**Target density within crystals of space group P4/nmm**

This search covers 9 crystals of space group P4/nmm. It seeks a density of 7.4 g/cm³ (tolerance 0.2 g/cm³) and calculates it with LDA in SIESTA for one candidate at a time.

The mean atomic mass of each candidate is already known:

```json
[
  {"candidate": "LiBeP", "mean atomic mass (u)": 15.64},
  {"candidate": "SrHBr", "mean atomic mass (u)": 56.18},
  {"candidate": "Cd2TeSe", "mean atomic mass (u)": 107.85},
  {"candidate": "PbClF", "mean atomic mass (u)": 87.22},
  {"candidate": "RbLiS", "mean atomic mass (u)": 41.49},
  {"candidate": "MoO3", "mean atomic mass (u)": 35.99},
  {"candidate": "Sb2PBrO", "mean atomic mass (u)": 74.08},
  {"candidate": "TaNbN", "mean atomic mass (u)": 95.95},
  {"candidate": "HfSiSe", "mean atomic mass (u)": 95.18}
]
```

The choice is guided by earlier results for crystals of space group P4/nmm: where the mean atomic mass is higher, the density is mostly higher as well.

HfSiSe is run first and yields 9.2 g/cm³. Too high. Next comes Sb2PBrO, with a lower mean atomic mass of 74.08 u, giving 5.8 g/cm³. A linear estimate gives a mean atomic mass of about 84.01 u. The closest remaining candidate is PbClF, at 87.22 u, with 7.5 g/cm³. This is the crystal the search was for, and no further candidate is checked.